### Tuning the Poisson's ratio of Li2AuSn (F-43m) through the pressure

The aim of this part of the work was to locate the pressure for which the Poisson's ratio of Li2AuSn (F-43m) equals 0.383 within a tolerance of 0.004. The calculations were carried out with PBEsol in VASP. Since runs are possible only at 0, 4, 8 and 16 GPa, the answer is restricted to these values.

Starting at 0 GPa, we obtain 0.311. The opening run used an extreme setting and fell short of the target. This left settings on only one side to test, so 8 GPa was tried next and yielded 0.355. A straight line through the last two results reaches the target at about 13.1 GPa. The nearest available setting is 16 GPa, which gives 0.382. The result is thus within the tolerance, and the search concluded after three runs in total.